Finding the share of Ge replaced by Sn that gives Si7Ge (Cmm2) its desired lattice parameter c

Calculations with PBE, performed in VASP 6.6.1, are used to locate the share of Ge replaced by Sn at which Si7Ge (Cmm2) has a lattice parameter c of 9.5473 Å, within 0.0200 Å. Within this study, a crystal can be computed at 0, 33.3, 66.7 and 100 % only.

An initial run is made at 100 %, and it gives 9.8607 Å. With the extreme setting of the first run giving too high a result, every remaining candidate lay on a single side of it. Of these, 33.3 % was tried next, and the calculation returned 9.6274 Å. A straight line through the last two runs reaches the target at about 10 %. The nearest available setting is 0 %, which gives 9.5448 Å. The value is acceptably close to 9.5473 Å, and no further runs are required.